## Finding among crystals of three elements a crystal with a target band gap

We searched among 9 crystals of three elements for one with a band gap of 2.4 eV, within 0.2 eV, calculating the band gap of one candidate at a time with mBJ in VASP. All crystal structures had been relaxed beforehand with HSE06. Before any runs were made, the mean atomic mass of every candidate was available, and the table listed it.

```json
[
  {"candidate": "YIn3O6 (R3)", "mean atomic mass (u)": 53},
  {"candidate": "MgSiO3 (R-3)", "mean atomic mass (u)": 20},
  {"candidate": "BiFeO3 (R3c)", "mean atomic mass (u)": 63},
  {"candidate": "RbNbO3 (R3m)", "mean atomic mass (u)": 45},
  {"candidate": "MgGeP2 (I-42d)", "mean atomic mass (u)": 40},
  {"candidate": "ZnCN2 (R-3m)", "mean atomic mass (u)": 26},
  {"candidate": "Mg3ZnS4 (P-43m)", "mean atomic mass (u)": 33},
  {"candidate": "BaSiO3 (cubic perovskite)", "mean atomic mass (u)": 43},
  {"candidate": "CaHF (half-Heusler)", "mean atomic mass (u)": 20}
]
```

For crystals of three elements, earlier results indicated that a higher mean atomic mass mostly went with a smaller band gap. We used this to choose among the candidates.

For the first candidate, CaHF, the calculation gave 7.1 eV. Being too high, the result led to the choice of YIn3O6, a crystal with a higher mean atomic mass of 53 u, which yielded 3.9 eV. The last value exceeded the target, so BiFeO3, with its higher mean atomic mass of 63 u, was calculated next, giving 2.4 eV. This crystal met the target within the tolerance, and the search ended after three runs.